Which pressure yields the wanted change in volume per atom in Ba2AgIO6 (Fm-3m)

At what pressure does the change in volume per atom of Ba2AgIO6 (Fm-3m) reach −6.836 %, within 0.300 %? Calculations with PBEsol in VASP answer this. Only 3, 6, 9 and 12 GPa are open to calculation.

Start at 12 GPa. This gives −8.654 %. The value from the first run is too low. That run used an extreme setting, so every remaining setting lies on one side. We try 9 GPa next and get −6.899 %. The target is −6.836 %, and this result lies within the tolerance. We stop here.